## The biaxial strain in the (0001) plane needed for a given minimum direct gap of GaBO3 (R-3c)

Here I looked for the biaxial strain in the (0001) plane that gives GaBO3 (R-3c) a minimum direct gap of 6.0 eV, allowing a deviation of 0.1 eV. All runs used PBE0@PBE in GPAW. Before these calculations, the structures were relaxed with PBE, which is a different method from the one used for the values here. Since the calculations can only be done at -3, -1.5, 0, +1.5 and +3 %, the question really comes down to which of these settings gets closest.

The first run, at 0 %, gives 6.3 eV. That lies above the target, and from one run there is no way to know the right direction. So I checked -1.5 %, and it gives 6.6 eV. Drawing a straight line through the last two results puts the target at roughly +1.5 %. The closest setting I could use is +1.5 %, and it gives 6.0 eV. That meets the target: at +1.5 % the value is 6.0 eV, close enough to 6.0 eV. It took three runs in all.